Search over biaxial strain in the (010) plane for ZrTa2WC4 (Cmmm). Goal: density 12.39 g/cm³ ± 0.04 g/cm³. Each run uses WC in SIESTA 5.4.2. The available settings are limited to 0, +1, +2 and +3 %.

The first run, at 0 %, gives 12.70 g/cm³.

The result so far is too high, and stretching a crystal usually lowers its density. This points to +2 %, which gives 12.28 g/cm³.

The results at 0 % and +2 % enclose the target, so +1 %, which lies between them, is tried next. Result: 12.49 g/cm³.

Result: no suitable setting. The target, 12.39 g/cm³, is bracketed by +1 % and +2 %, which are adjacent among the available settings. Neither is within tolerance. The nearest value, 12.49 g/cm³, comes from +1 %. Interpolating linearly gives about +1.5 %.